Choosing the biaxial strain in the (001) plane for a target volume per atom in Ti2Sn3Se5S5 (Cm)

We want to know at what biaxial strain in the (001) plane the volume per atom of Ti2Sn3Se5S5 (Cm) comes to 22.64 Å³, give or take 0.03 Å³. To find out, we run PET-OMat-S+D3(BJ) in UPET. Calculations are limited to this set: 0, +1.5, +3 and +4.5 %.

At 0 %, our first calculation gives 22.44 Å³. A value that is too low has to be corrected, and because stretching a crystal usually gives it more volume, the correction means going to +1.5 %. That run gives 22.65 Å³. This value is close enough to the target, and we stop after two runs. For the record, interpolation between runs gives about +1.43 % for exactly 22.64 Å³.